**Finding the biaxial strain in the (0001) plane that gives BaSr2Ti3O9 (P-3m1) a chosen volume per atom**

At what biaxial strain in the (0001) plane is the volume per atom of BaSr2Ti3O9 (P-3m1) equal to 12.338 Å³, within 0.020 Å³? Rigid-ion Morse calculations in LAMMPS give the answer. Runs are possible only at the following settings: 0, +0.8, +1.6 and +2.4 %.

First run: +2.4 %, result 12.785 Å³. The current value is too high. It is known that stretching a crystal usually gives it more volume. This points to +1.6 %, and the run there gives 12.632 Å³. A straight line through the two latest runs points to about +0.06 %. The run at 0 %, closest to it, gives 12.328 Å³. That result is close enough to 12.338 Å³. The search stops after three runs.